The question is at which biaxial strain in the (001) plane the minimum direct gap of B2PN (P-4m2) reaches 3.181 eV, within 0.020 eV. I answered it with GFN1-xTB calculations in tblite. Calculations can only be done at 0, +0.8, +1.6 and +2.4 %.

I started at 0 %, which gives 3.322 eV. The opening run was at the limit of the settings and gave too high a value. All other settings are therefore on the same side, and +0.8 % came next. It returned 3.227 eV. The last step helped but did not go far enough. At +1.6 %, further in the same direction, the result is 3.132 eV. No available setting hits 3.181 eV within the tolerance. The target falls between +0.8 % and +1.6 %, and of these +0.8 % comes closest with 3.227 eV. Linear interpolation between them puts the target at roughly +1.19 %.